## A screen of crystals that contain nitrogen by effective electron mass

Which of 11 crystals that contain nitrogen has an effective electron mass of 0.143 mₑ, within 0.030 mₑ? The effective electron mass is calculated for one candidate at a time. The calculations use PBE in CP2K. The structures came from an earlier relaxation. That relaxation used PBEsol. The table below shows the minimum direct gap for each candidate. These values come from earlier calculations.

```
candidate,minimum direct gap (eV)
AlB4N5 (R3m),3.9
Sc4GaN5 (C2/m),1.3
YAl3Ga2N6 (Cm),2.7
Si2Ge3SnN8 (Imm2),2.2
La3Ti2N3O4 (I-4m2),1.0
SiGe2CN4O2 (P1),3.9
YAl2InN4 (P4/mmm),0.9
Sc2AlN3 (C2/m),0.9
InAlN2 (R3m),0.9
Mg3Zn3W2N8 (Pm),3.2
Ti3Si3N8 (R3),1.7
```

Earlier results for crystals that contain nitrogen show a trend. Those with a larger minimum direct gap mostly have a larger effective electron mass. This guides the choice. Start with AlB4N5. The calculation gives 0.515 mₑ. This lies above the target. A smaller minimum direct gap should help. YAl3Ga2N6 is taken next, with a minimum direct gap of 2.7 eV. The result is 0.257 mₑ. A linear estimate from the last two results gives a minimum direct gap of about 2.2 eV. Si2Ge3SnN8 is nearest among those left. Its minimum direct gap is 2.2 eV, and it gives 0.248 mₑ. The value is too high. The next crystal, Sc4GaN5, has a smaller minimum direct gap: 1.3 eV. It gives 0.298 mₑ. Against the rule of thumb, Sc4GaN5 moved the result away from the target. The minimum direct gap is not the only factor. The search continues. We are above the target, so we move to YAl2InN4, with a smaller minimum direct gap of 0.9 eV. Its result is 0.159 mₑ. This crystal meets the target of 0.143 mₑ. The search is complete.